A target uniaxial stress of −0.877 GPa, with a tolerance of 0.100 GPa, is set for NaLaZn2Ag2 (Cm). The required strain along [010] under uniaxial stress is located by calculations with PBE in SIESTA. Runs are possible only at the following settings: -1.6, -0.8, +0.8 and +1.6 %.

A value of −0.490 GPa results from the initial run at −0.8 %.

The value obtained so far is too high. Since more stretching needs more tensile stress, −1.6 % was run next, and −0.847 GPa was obtained. The result is close enough to −0.877 GPa, so the search is ended. In total, two runs were made.